Using UPET 0.3.1 with PET-MAD-S 1.6, we search for the strain along [110] under uniaxial stress that brings the uniaxial stress of SiC (zinc blende) to -10.476 GPa within 1.000 GPa. The accessible settings are restricted to -2.4, -1.2, +1.2 and +2.4 %.

A first calculation at +2.4 % returns 9.540 GPa.

The value obtained so far is too high. It is known that more stretching needs more tensile stress, so the search moves to -1.2 % and obtains -5.292 GPa.

From a straight line through the last two runs, the target lies near -2.5 %. Running at the nearest setting, -2.4 %, yields -10.819 GPa.

This value falls inside the tolerance, which concludes the search.

The complete sequence of runs is given in the table below.

| strain (%) | uniaxial stress (GPa) |
|---|---|
| 2.4 | 9.540 |
| -1.2 | -5.292 |
| -2.4 | -10.819 |